There are 9 crystals that contain nitrogen to choose from, and the aim is a bulk modulus of 113 GPa, within 8 GPa. Each candidate's bulk modulus is computed separately at the PET-OMAD-S level in UPET. From earlier work, the formation energy is available for each of the candidates, and is collected in the following table.

| candidate | formation energy (eV/atom) |
|---|---|
| AlGa3InN5 (R3m) | -0.606 |
| Nb4C4N (Cm) | -0.314 |
| Al3AsPN (Imm2) | -0.574 |
| GaInSbN (Pmm2) | 0.074 |
| Hf4CN3 (C2/c) | -1.761 |
| TaVN2 (P-6m2) | -1.327 |
| Sr6BiPN2 (Fm-3m) | -0.903 |
| Al5InP3N3 (P3m1) | -0.527 |
| Zn4PC4N7 (P1) | -0.013 |

In earlier results for crystals that contain nitrogen, the formation energies and bulk moduli have mostly moved in opposite directions, a higher formation energy usually meaning a lower bulk modulus. The selection follows this pattern. The first candidate is GaInSbN, whose bulk modulus comes out at 68 GPa. As the result falls short of the target, the next candidate should have a lower formation energy. Zn4PC4N7, with -0.013 eV/atom, yields 66 GPa. Against expectation, Zn4PC4N7 lies further from the target than before, which shows that the formation energy alone does not decide the outcome. We proceed with the search. The next candidate, Al5InP3N3, has a lower formation energy, namely -0.527 eV/atom, since the last result was too low. Its value is 108 GPa. At 108 GPa, the result for Al5InP3N3 meets the target, and the search is complete after three runs.